**Finding the biaxial strain in the (0001) plane that gives Rh2Ir (CdI2 type) a target Fermi velocity**

We want the biaxial strain in the (0001) plane at which Rh2Ir (CdI2 type) has a Fermi velocity of 5.194 ×10⁵ m/s, give or take 0.010 ×10⁵ m/s. The runs below use PBE in SIESTA. You can't pick an arbitrary value here. Runs are possible only at -2.4, -1.6, -0.8 and 0 %.

I started at 0 %, which gives 5.164 ×10⁵ m/s. Since the opening run sat at an extreme of the available settings and fell short, there is only one direction left to go. The next choice is therefore -0.8 %, which gives 5.232 ×10⁵ m/s. This is a case where the available settings are simply too coarse. The results for the neighbours -0.8 % and 0 % bracket 5.194 ×10⁵ m/s, but neither is within tolerance. The nearest is 0 %, at 5.164 ×10⁵ m/s. A straight-line interpolation between the two suggests about -0.35 %.